To determine the biaxial strain in the (0001) plane at which ZrSn4S10 (P-3m1) attains a density of 4.31 g/cm³, within 0.01 g/cm³, a series of PET-OMat-S+D3(BJ) calculations was carried out in UPET 0.3.1. Calculations are available only at -1.6, -0.8, 0, +0.8 and +1.6 %, so the search is confined to these settings.

The first calculation, at -0.8 %, gives 4.42 g/cm³. It is known that stretching a crystal usually lowers its density. As the result so far was too high, the search continued with +0.8 %, yielding 4.34 g/cm³. Drawing a straight line through the last two points suggests a setting of about +1.40 %. The calculation at +1.6 %, the nearest possible value, gives 4.31 g/cm³. This lies within the tolerance, and the search ended there.